The aim is to find, among 14 crystals of four elements, a crystal whose bulk modulus is within 6.00 GPa of 169.59 GPa. Each candidate is calculated in turn with SevenNet-0+D3(BJ) in SevenNet.

The table lists the mean nearest-neighbour distance of each candidate from previous calculations.

\begin{tabular}{lrr}
\hline
candidate & structure & mean nearest-neighbour distance (Å) \\
\hline
AlGaCu2O4 & C2/m & 1.89 \\
Li2SiGeO5 & Cc & 1.72 \\
YSc4GaN6 & Cm & 2.18 \\
SiGe3N4O2 & P1 & 1.74 \\
InSb3Te4Se2 & R3m & 2.93 \\
ThCa2HfBr12 & Pmm2 & 2.87 \\
La2AlGaO6 & R-3 & 2.02 \\
Ga3In5Se5S3 & Pm & 2.50 \\
Si4SN4O & Cm & 1.74 \\
La3YZr4O14 & R-3m & 2.16 \\
ScAl2GaN4 & P-42m & 1.94 \\
BiSbTe2S & R3m & 2.97 \\
SrZrI2O2 & P4mm & 2.57 \\
ZnAl2SiAs4 & I-42m & 2.40 \\
\hline
\end{tabular}

For crystals of four elements, earlier results indicate that the bulk modulus is mostly lower where the mean nearest-neighbour distance is larger. This guides the choice. The search begins with La3YZr4O14, with a bulk modulus of 161.59 GPa. The value falls short of the target, so La2AlGaO6, with a smaller mean nearest-neighbour distance of 2.02 Å, comes next and gives 171.64 GPa. It is thus the crystal sought, identified after two runs.